Target: a lattice parameter a of 5.013 Å (tolerance 0.001 Å) for Hf3NbO8 (Pm-3m), adjusted through the pressure. Method: PBEsol, GPAW 26.7.0. Calculations are available only at 0, 1.5, 3 and 4.5 GPa.

The first run, at 0 GPa, gives 5.022 Å.

It is known that pressure usually shortens the lattice parameters. As the value so far is too high, the next run used 1.5 GPa and yielded 5.013 Å.

This value lies within the tolerance of the target, and the search stops here.